The aim is to find the shear strain between [110] and [001] at which LuB2C2 (P4/mbm) reaches a mean nearest-neighbour distance of 1.729 Å, to within 0.001 Å. We use r2SCAN calculations, run in VASP. The settings we can compute are limited to 0, +1.5, +3 and +4.5 %.

The starting point is +4.5 %, with a result of 1.725 Å. A first run at the outermost setting gave a value that was too low. The only way to go from there is toward the other end, so we tried +3 % next and got 1.729 Å. That is inside the tolerance for a target of 1.729 Å, so we stop after two runs.